## Which of the crystals that contain lanthanum has the wanted bulk modulus

The target is a bulk modulus of 60.5 GPa, within 3.0 GPa. There are 13 crystals that contain lanthanum to choose from. Each is calculated in turn with PBE in SIESTA. We start from known values of the formation energy. Earlier calculations give them for all candidates, as listed below.

```
candidate    structure  formation energy (eV/atom)
Li2La           P6/mmm                       0.101
LaH2          fluorite                      −0.705
LaPtSb           P-6m2                      −1.106
LaAl3Ag2        P6/mmm                      −0.385
Li2LaAl        Heusler                      −0.188
RbLaSeO           Pmm2                      −2.088
SrCa4La3         Im-3m                       0.070
La2Ir2I       P6_3/mmc                      −1.028
La3In       Cu3Au type                      −0.287
LaH2F           P4/mmm                      −1.525
Sr3Ca4La         Im-3m                       0.025
LaPt2      cubic Laves                      −1.065
Li2LaIn        Heusler                      −0.331
```

Among crystals that contain lanthanum, a higher formation energy mostly goes with a lower bulk modulus. This follows from earlier results and guides the search.

The first candidate is Li2La. Its bulk modulus comes out at 21.5 GPa.

This is too low, so the next candidate has a lower formation energy: LaH2, with −0.705 eV/atom. It gives 61.9 GPa.

This crystal is the one we looked for. The search ends here.